Which of these 10 crystals that contain scandium has an effective hole mass of 0.436 mₑ, within 0.050 mₑ? We find out by calculating one candidate after another with r2SCAN+rVV10 in VASP 6.6.1. All structures were first relaxed with PBE. The calculations here then started from them.

Known band gaps of the candidates, from earlier calculations:

| candidate | band gap (eV) |
|---|---|
| YScN2 (C2/m) | 0.477 |
| Y3Sc2N5 (R-3m) | 0.436 |
| YScN2 (P4/mmm) | 0.426 |
| ScAlInN3 (Cm) | 2.132 |
| ScAlGa2N4 (Pm) | 2.995 |
| Y6ScInN8 (C2/m) | 0.922 |
| Sc2In3N5 (R-3m) | 1.722 |
| LaY2ScO6 (R3) | 4.707 |
| ScTaO4 (P2_1/c) | 4.144 |
| YScAl2O6 (P4/mmm) | 2.176 |

Earlier results on crystals that contain scandium link the two properties. Where the band gap is larger, the effective hole mass is mostly larger as well, and this guides which candidate to try. We start with YScAl2O6, which gives 0.714 mₑ. Above target. Next is Sc2In3N5, with a smaller band gap of 1.722 eV. Result: 0.429 mₑ. That settles it. This crystal is the one looked for.